Worked example: finding the pressure at which Mg2SiGeN4 (Pc) reaches a chosen lattice parameter a

The task: find the pressure at which Mg2SiGeN4 (Pc) has a lattice parameter a of 5.101 Å, give or take 0.005 Å. Each trial is a SevenNet-0 calculation run in SevenNet 0.13.0. Keep in mind that results can be obtained for 0, 2.5, 5 and 10 GPa only, so those are the settings we can check.

Run one is at 10 GPa and yields 5.027 Å.

The value so far is too low. Since pressure usually shortens the lattice parameters, the next setting should be 5 GPa. It gives 5.077 Å.

Drawing a straight line through the last two points, we expect the target near 2.6 GPa. We run the closest setting, 2.5 GPa, and get 5.104 Å.

That is close enough to the target of 5.101 Å, and we can stop.